# Searching films with (010) faces for a target ionisation energy

Task: among 12 films with (010) faces, find one whose ionisation energy is 4.29 eV, within 0.10 eV. Candidates are computed one after another. We use PBEsol in Quantum ESPRESSO. The table gives the band gap for each candidate. These values come from earlier calculations.

| candidate | crystal structure | film | band gap (eV) |
|---|---|---|---|
| Sc2AlIn2N5(010) | Imm2 | 4.5 Å | 1.01 |
| BaCSNCl(010) | P2_1/m | 9.2 Å | 3.96 |
| Bi4PClO4(010) | C2/m | 3.8 Å | 0.97 |
| ZrTiPb2O6(010) | Amm2 | 16.0 Å | 2.39 |
| MgGeN2(010) | Pna2_1 | 13.3 Å | 2.23 |
| Cd3Te2Se(010) | Imm2 | 6.7 Å | 1.47 |
| Ga2In2As3P(010) | Cm | 8.2 Å | 1.11 |
| LiC(010) | Immm | 12.0 Å | 2.60 |
| BaSnO2(010) | P2_1/c | 5.5 Å | 2.56 |
| Na3AlGeSe(010) | Ima2 | 6.9 Å | 0.58 |
| SiGeN2O(010) | Cc | 8.5 Å | 2.37 |
| LiYO2(010) | P2_1/c | 9.1 Å | 3.00 |

Among films with (010) faces, a larger band gap mostly goes with a higher ionisation energy. Earlier results show this. We use it to pick the next candidate.

Ga2In2As3P(010) is calculated first. Its ionisation energy is 5.06 eV. This is too high. So a crystal with a smaller band gap comes next. That is Na3AlGeSe(010), with a band gap of 0.58 eV. It gives 2.71 eV. A straight line through the last two results puts the target at a band gap of about 0.94 eV. Among those left, Bi4PClO4(010) comes nearest, at 0.97 eV. It gives 4.36 eV. This crystal meets the target of 4.29 eV. The search stops here.